### Dependence of the mean nearest-neighbour distance of Mg4ZnS5 (C2/m) on the thickness of a film with (100) faces

To find the thickness of a film with (100) faces for which the mean nearest-neighbour distance of Mg4ZnS5 (C2/m) is 2.4079 Å (within 0.0090 Å), I ran a series of PBE calculations in VASP 6.6.1. Only 5.3, 10.6, 15.9 and 21.2 Å can be used as settings.

At 15.9 Å, the first calculation yields 2.4600 Å.

Because the result is too high and a single point gives no direction, the next run was at 5.3 Å. It yields 2.2986 Å.

With the target between the values at 5.3 Å and 15.9 Å, I chose 10.6 Å, which lies between these settings, and obtained 2.4059 Å.

This falls within the tolerance, which ends the search after three runs.